**Finding a crystal with the right elastic constant C11 among crystals of two elements**

Which of these 11 crystals of two elements has an elastic constant C11 of 395.6 GPa? We accept anything within 20.0 GPa and check candidates one by one with optB88-vdW calculations in VASP 6.6.1.

We start from what earlier calculations tell us about the mean nearest-neighbour distance of each candidate:

| candidate | mean nearest-neighbour distance (Å) |
|---|---|
| BN (wurtzite) | 1.57 |
| InMo3 (P4/mmm) | 2.75 |
| MnRh (CsCl type) | 2.62 |
| Al3Co2 (P-3m1) | 2.42 |
| ScCd (CsCl type) | 3.05 |
| Ta3In (P4/mmm) | 2.88 |
| GaN (P-6m2) | 1.86 |
| LaBi (rock salt) | 3.32 |
| ZrN (rock salt) | 2.30 |
| SiGe (wurtzite) | 2.42 |
| GeTe (R3m) | 2.86 |

For crystals of two elements, earlier results suggest that a larger mean nearest-neighbour distance mostly goes with a lower elastic constant C11. That tells us which candidate to try. Our first choice is LaBi, and we get 124.7 GPa. This is below the target. The next crystal is InMo3, whose mean nearest-neighbour distance of 2.75 Å is smaller. It gives 231.4 GPa. A straight line through the two latest results crosses the target at a mean nearest-neighbour distance of about 1.87 Å. So we pick GaN, with 1.86 Å, and get 389.7 GPa. This is the one, so we stop the search here.